This entry finds the pressure at which the band gap of GeTe (R3m) reaches 0.51 eV, within 0.01 eV. Calculations with PBE in GPAW supply each value. Runs are possible at 0, 0.5, 1 and 2 GPa only.

The initial setting is 0 GPa, and the result is 0.56 eV.

The first result, from a setting at the end of the range, lies above the target. The remaining settings all lie on one side, and the search picks 1 GPa from them. This run returns 0.51 eV.

This lies within the tolerance, so the search stops here.